Tuning the band gap of SnSiO4 (I4_1md) by biaxial strain in the (001) plane

The band gap of SnSiO4 (I4_1md) should come to 2.505 eV, within 0.020 eV. I search over the biaxial strain in the (001) plane, with PBEsol in VASP. I have no settings other than -2.4, -1.2, 0, +1.2 and +2.4 % to work with.

At 0 % the result is 2.355 eV.
Below the target. To find the direction, I add a run at -2.4 %. It gives 2.551 eV.
The results at -2.4 % and 0 % bracket the target. At -1.2 %, between them, I get 2.449 eV.
Neither -2.4 % nor -1.2 % is within the tolerance, although the target falls between their results. Closest: -2.4 %, giving 2.551 eV. Linear interpolation puts 2.505 eV at about -1.9 %.